This brief searches 13 crystals of space group R-3 that contain oxygen for an elastic constant C33 of 182.94 GPa within 5.00 GPa. Candidates are calculated one by one with SevenNet-l3i5 in SevenNet. The mean nearest-neighbour distance of each candidate, from earlier calculations, is listed below.

| candidate | mean nearest-neighbour distance (Å) |
|---|---|
| Y2CdSiO6 | 1.960 |
| Lu2CdSiO6 | 1.946 |
| Ca2LaRuO6 | 2.105 |
| Mg6WTeO12 | 1.973 |
| Sc2SnPbO6 | 2.115 |
| VAl3O6 | 1.889 |
| La2ScAlO6 | 2.048 |
| Na2Ca6BiSbO12 | 2.175 |
| Na2Pb6BiSbO12 | 2.210 |
| TaAg2SbO6 | 2.086 |
| LiBiO3 | 2.124 |
| La2AlBiO6 | 2.083 |
| In2CdSiO6 | 1.935 |

Earlier results suggest that, within crystals of space group R-3 that contain oxygen, the elastic constant C33 is mostly lower where the mean nearest-neighbour distance is larger. This informs the next choice.

The first candidate is Lu2CdSiO6, with an elastic constant C33 of 201.48 GPa. The last result is too high, so a crystal with a larger mean nearest-neighbour distance comes next: Mg6WTeO12, at 1.973 Å. It gives 183.60 GPa. The result is close enough to the target, and the search among crystals stops here.